The aim is to find the pressure at which the mean nearest-neighbour distance of Zn5CdS6 (P3m1) reaches 2.323 Å, within 0.001 Å. Calculations with PBEsol in GPAW are used. Calculations are available only at 0, 0.5, 1 and 1.5 GPa.

At 0 GPa, the first run yields 2.332 Å. The current value is too high, and pressure usually brings the atoms closer together. The search therefore moves to 0.5 GPa, which yields 2.327 Å.

A straight line through the two latest results meets the target near 0.90 GPa, so 1 GPa is run next. It gives 2.322 Å. The result meets the target of 2.323 Å within tolerance, so the search stops here, after three runs.